The aim is to identify which of 13 crystals of space group Pm-3m has a longitudinal speed of sound of 5.13 km/s, within 0.20 km/s. The longitudinal speed of sound is calculated for one candidate at a time, using PBE in the unnamed plane-wave code. The table below lists the previously calculated volume per atom for each of the candidates.

```
candidate  volume per atom (Å³)
Mg3ZnSe4                   20.5
ZnCd3O4                    12.8
Mn4P                       16.0
Zr3InN4                    12.5
SrEu3O4                    16.6
GaCd3C                     20.3
Ti3InN4                    10.5
Hf3InN4                    12.2
Sc3HfN4                    11.5
Lu3PbS4                    21.4
MnSn3Te4                   31.0
Y4BiSb3                    30.3
LaLu3S4                    21.2
```

Previous calculations on crystals of space group Pm-3m show a tendency for the longitudinal speed of sound to be lower when the volume per atom is larger. This tendency informs the choice of the next candidate.

The search begins with Ti3InN4. Its longitudinal speed of sound is calculated to be 8.25 km/s.

As the result is too high, a candidate with a larger volume per atom is taken next. For Lu3PbS4 (21.4 Å³), the calculation gives 3.97 km/s.

From the last two results, a linear estimate indicates a volume per atom of approximately 18.4 Å³. The next candidate is therefore SrEu3O4 (16.6 Å³), with the result 4.79 km/s.

On a linear estimate from the last two results, the target corresponds to a volume per atom of about 14.6 Å³. The candidate nearest to this is Mn4P, at 16.0 Å³, and the calculation gives 4.81 km/s.

As the result is too low, a candidate with a smaller volume per atom is taken next. For ZnCd3O4 (12.8 Å³), the calculation gives 5.08 km/s.

This crystal meets the criterion, and no further candidates need to be examined.